Screening crystals of four elements for a target effective hole mass

The question is which of 16 crystals of four elements has an effective hole mass of 1.654 mₑ, within 0.070 mₑ. The effective hole mass is calculated with SCAN in VASP, one candidate after the other. Before these calculations, all structures had been relaxed with PBE.

Below is the minimum direct gap for each candidate. These values come from earlier calculations.

| candidate | structure | minimum direct gap (eV) |
|---|---|---|
| AlGaWO6 | P-42_1m | 1.717 |
| Li2ZnSnS4 | Pmn2_1 | 2.200 |
| Ta2NbVO10 | Pm | 1.925 |
| Lu2TaNbO8 | P2 | 4.101 |
| YAl2In3N6 | Cm | 1.267 |
| Li2AlAgN2 | Pmn2_1 | 0.704 |
| Sc2AlIn2N5 | I4mm | 0.934 |
| LaAl2BiO6 | P-3m1 | 2.771 |
| Mg6ZnSnSe8 | C2/m | 1.862 |
| CsTi2BiO6 | P4/mmm | 2.273 |
| Sc4GaIn2N7 | Imm2 | 1.550 |
| Hf4SN4O | Cm | 3.532 |
| CdPbTeS | R3m | 1.135 |
| AlFe2BiO6 | R3 | 1.377 |
| Li2TaSbO6 | R3 | 3.780 |
| Li2ZnSnS4 | I-4 | 2.518 |

The search relies on a rule for crystals of four elements. From earlier results, those with a larger minimum direct gap mostly show a larger effective hole mass.

First we calculate Sc2AlIn2N5. The effective hole mass is 0.644 mₑ. Below the target, so we move to a larger minimum direct gap. CsTi2BiO6 has 2.273 eV and gives 1.679 mₑ. This crystal meets the target of 1.654 mₑ. The search ends here.